We search 12 crystals with the cubic perovskite structure for one with a volume per atom of 22.77 Å³, within 0.40 Å³, computing candidates one by one with PBE in VASP 6.6.1.

The candidates and their known mean atomic masses are as follows.

\begin{tabular}{lr}
\hline
candidate & mean atomic mass (u) \\
\hline
KMgF3 & 24.1 \\
SmBiH3 & 72.5 \\
InWSe3 & 107.1 \\
PdPtS3 & 79.5 \\
HfHCl3 & 57.2 \\
CrInF3 & 44.8 \\
EuYS3 & 67.4 \\
MgVS3 & 34.3 \\
YHfF3 & 64.9 \\
CaTiSe3 & 65.0 \\
TaCrS3 & 65.8 \\
CsWS3 & 82.6 \\
\hline
\end{tabular}

For crystals with the cubic perovskite structure, earlier results mostly pair a higher mean atomic mass with a larger volume per atom. Candidates are picked with this in mind. The first candidate is YHfF3, with a volume per atom of 17.09 Å³. Below target, so we choose a higher mean atomic mass. CsWS3 (82.6 u) gives 22.62 Å³. With this result, the crystal that was looked for is found after two runs.